We ask at which share of Mg replaced by Zn the isotopically pure lattice thermal conductivity at 300 K of MgO (rock salt) reaches 49.65 W/(m K), within 8.00 W/(m K). We answer this with PBEsol calculations in VASP. Calculations are available only at 0, 25, 50, 75 and 100 %.

Our first run uses 0 % and returns 64.33 W/(m K). A value that is too high results from the first, extreme setting. Only the settings on one side stay in play. 25 % follows and gives 23.30 W/(m K). Between 0 % and 25 %, two neighbouring settings, the result passes the target of 49.65 W/(m K). Both results lie outside the tolerance. With 64.33 W/(m K), 0 % is the closer of the two. The target would be reached at roughly 9 % on a straight line.